# Matching a set density within crystals that contain phosphorus

The task is to find, among 12 crystals that contain phosphorus, the one with a density of 9.15 g/cm³ within 0.20 g/cm³. Calculations with r2SCAN in the unnamed code treat the candidates one by one. For every candidate, the mean atomic mass is already known and appears in the table.

```
candidate	structure	mean atomic mass (u)
Ga3CuP2Te2	P-4m2	73.7
AlGa3P2N2	Cm	40.8
PtP2	Pa-3	85.7
In4SbPN2	Cm	80.0
AlGaIn2AsP3	Pmm2	61.8
Ga2InP3	C222	57.9
Al2Ga4PN5	C2	36.2
Mo6As5P	P-62m	81.8
InAgPBr	I2_12_12_1	83.4
In2AsP	Pmn2_1	83.9
Cu2PS4	I-42m	40.9
Al3Sb2P	Imm2	59.2
```

In earlier results for crystals that contain phosphorus, the density is mostly higher when the mean atomic mass is higher. The candidates are chosen with this in mind.

1. The first candidate is In4SbPN2. Its density is 5.98 g/cm³.
2. That is too low, so the next candidate has a higher mean atomic mass: PtP2, with a mean atomic mass of 85.7 u. It gives 9.10 g/cm³.

The search ends here, after two runs, with this crystal as the answer.